### Tuning the density of Ba3Ti2SnO9 (Cmmm) by biaxial strain in the (001) plane

Target: a density of 6.19 g/cm³ for Ba3Ti2SnO9 (Cmmm), within 0.02 g/cm³. Setting varied: biaxial strain in the (001) plane. Method: MACE-MPA-0 in MACE. The data set covers -2, -1, 0, +1 and +2 % and no other settings.

Run 1 is at 0 %. The result is 6.28 g/cm³.

Because stretching a crystal usually lowers its density, a value that is too high calls for a move to +1 %. The run with +1 % gives 6.20 g/cm³.

That is within the tolerance. In total the search took two runs.